The aim is to establish, by PET-OMat-S calculations in UPET 0.3.1, the share of Al replaced by Ga at which the lattice parameter c of Al2AsP (R3m) equals 19.523 Å to within 0.003 Å. For this study, calculations are possible at 0, 25, 50, 75 and 100 % and at no other setting.

A first calculation at 75 % yields 19.502 Å. Too low, and the direction is not yet known, so a second point was taken at 50 %, giving 19.486 Å.

Wrong direction: the next run was therefore at 100 %, on the opposite side, and gives 19.524 Å. This meets the target of 19.523 Å within tolerance. The search is complete after three runs.